## Search over biaxial strain in the (0001) plane for a chosen band gap of BN (P6_3/mmc)

The question is which biaxial strain in the (0001) plane brings the band gap of BN (P6_3/mmc) to 3.207 eV, within 0.009 eV. Each run uses LDA in GPAW. Runs can be made at -0.75, 0, +0.75 and +1.5 % and at no other settings.

The search starts at -0.75 % and gets 3.385 eV.

The first run used the extreme setting and gave a value that is too high, so only settings on one side remain. The next is 0 %, which gives 3.325 eV.

A linear estimate from the last two runs puts the target near +1.48 %. The closest setting, +1.5 %, yields 3.205 eV.

That meets the target of 3.207 eV within tolerance. The search stops here, after three runs.